The share of P replaced by As at which the volume per atom of Al2PN (P3m1) reaches 14.99 Å³, within 0.05 Å³, is sought here by calculations with PET-OMAD-S in UPET. The settings considered here are restricted to 0, 33.3, 66.7 and 100 %.

The search is begun at 100 %, where 15.95 Å³ is found. The first calculation used the setting at one end of the range and gave a value above the target. The search was accordingly restricted to the remaining side, where 33.3 % yielded 15.29 Å³. A straight line through the last two runs reaches the target at about 3 %. The nearest available setting, 0 %, gives 14.97 Å³. With this value, the target of 14.99 Å³ is met within the tolerance, so the search was ended after three runs.